Task: find the number of layers at which the minimum direct gap of Al2SeS (R3m) reaches 2.417 eV, within 0.010 eV. Calculations with PBE+D3(BJ) in Quantum ESPRESSO answer this. The answer must come from runs at 1, 2, 3 and 4 layers, since these are the only settings that can be computed.

Starting at 1 layer gives 2.710 eV.
The first run already used a setting at the end of the range, and its value came out too high. That leaves only the settings on one side of it, so the next run uses 2 layers. It gives 2.556 eV.
Right direction, too short a step. At 3 layers the result is 2.474 eV.
Not far enough yet. A run further on, at 4 layers, gives 2.420 eV.
With this result inside the tolerance, the search ends. It took four runs.

All runs are collected in the following table in the order of execution.

```
layers,minimum direct gap (eV)
1,2.710
2,2.556
3,2.474
4,2.420
```